At which biaxial strain in the (0001) plane does the density of Ta2WN3 (P3) come to 15.38 g/cm³, within 0.05 g/cm³? Calculations with PET-OMAD-S in UPET are used to answer this. Runs can be performed at -4.5, -3, -1.5 and 0 %, and at no other setting.

Run 1 is made at -4.5 % and gives 15.72 g/cm³.

It is known that stretching a crystal usually lowers its density. As the value was too high, the search moved to -3 %, and the result was 15.38 g/cm³.

This lies within the tolerance of the target value, and the search ends here.